### AlP (zinc blende): setting the mean nearest-neighbour distance by pressure

The task for AlP (zinc blende) is to find the pressure that brings its mean nearest-neighbour distance to 2.353 Å, within 0.004 Å, using GFN1-xTB calculations in tblite. Of all possible settings, only 0, 2, 4, 6 and 8 GPa can be used in a run.

Starting point 0 GPa yields 2.408 Å. With the value too high and the fact that pressure usually brings the atoms closer together, 2 GPa is the next setting to run. It yields 2.387 Å.

From the last two runs, a linear estimate gives roughly 5.2 GPa. The closest setting that can be run is 6 GPa, and it yields 2.351 Å. This meets the tolerance. Search finished.